At what pressure does the lattice parameter c of WMoN (R3m) reach 14.8305 Å, within 0.0040 Å? Calculations with AM05 in SIESTA 5.4.2 are used to answer this. The available runs are limited to the settings 0, 1.5, 3, 4.5 and 6 GPa.

At 0 GPa, the starting point, the result is 14.9122 Å. The last value was too high, and pressure usually shortens the lattice parameters. Accordingly, 1.5 GPa is tried next and yields 14.8914 Å. The straight line through the two most recent results meets the target at about 5.9 GPa. The nearest possible setting is 6 GPa, and it gives 14.8302 Å. The result meets the target within the tolerance, and the search stops here, after three runs.